The aim is to find the biaxial strain in the (001) plane at which GePb4C3 (P-4m2) has a mean nearest-neighbour distance of 2.3659 Å, within 0.0010 Å. Each run is an r2SCAN calculation in VASP. Runs can only be done at -2, -1, 0, +1 and +2 %.

The search starts at -1 %. The result is 2.3723 Å.

The current result is too high, and stretching a crystal usually moves its atoms apart. The search therefore continues with -2 %, which gives 2.3657 Å.

That lies within the tolerance around the target of 2.3659 Å. The search stops here.